The question here is at which pressure the maximum zone-centre phonon frequency without LO shift of ThLi2N2 (P-3) reaches 592.4 cm⁻¹, within 3.0 cm⁻¹. We'll answer it with r2SCAN calculations in the unnamed code. The runs are limited to 0, 3, 6 and 9 GPa, with nothing in between.

First try: 0 GPa, which gives 573.6 cm⁻¹. Too low on the first try, and that was at the end of the range, so there is nothing further in that direction. We go to 6 GPa, which comes out at 601.6 cm⁻¹. From a straight line through the last two runs, the target should be around 4.0 GPa. We run at 3 GPa, the nearest available setting, and get 585.0 cm⁻¹. The target of 592.4 cm⁻¹ lies between the results for 3 GPa and 6 GPa, which are neighbouring settings, but neither one is within the tolerance. The closer of the two is 3 GPa, at 585.0 cm⁻¹. A straight line between the two results would hit the target at about 4.3 GPa.